The aim is to find the strain along [0001] under uniaxial stress at which B2PN (R3m) has a maximum zone-centre phonon frequency without LO shift of 993.54 cm⁻¹, to within 2.00 cm⁻¹. Calculations were performed with PET-MAD-S 1.6 using UPET. The search is restricted to the computed settings, namely 0, +0.8, +1.6 and +2.4 %.

The first run, at 0 %, gives 1010.11 cm⁻¹.
The search began at the end of the range of settings. That result exceeded the target, which leaves settings in only one direction. Accordingly, +0.8 % followed, with a result of 993.88 cm⁻¹.
This is within the tolerance, and the search ends here.